Which of 9 crystals that contain vanadium has a mean nearest-neighbour distance of 2.13 Å within 0.02 Å? Candidates calculated in turn with MACE-MPA-0 using MACE 0.3.16.

Known mean atomic mass for all candidates:

| candidate | structure | mean atomic mass (u) |
|---|---|---|
| VMn2Sn | Ama2 | 69.9 |
| V3Co2NiSi3 | P3m1 | 46.0 |
| V2InN | P6_3/mmc | 57.7 |
| TaNbVC3 | I4mm | 60.1 |
| NbV | Cmmm | 71.9 |
| VPtRu3Si5 | P4mm | 69.0 |
| Ta2VWSi6Ge2 | I4mm | 75.9 |
| ZrVMoSi6 | P2 | 45.2 |
| Nb2VN3 | Cm | 46.5 |

Earlier results for crystals that contain vanadium show that a higher mean atomic mass mostly goes with a larger mean nearest-neighbour distance. This guides the choice of candidates here.

Start with VPtRu3Si5: 2.51 Å.

Above target. The next candidate, Nb2VN3, has a lower mean atomic mass of 46.5 u and returns 2.14 Å.

This crystal fits. No further candidates checked.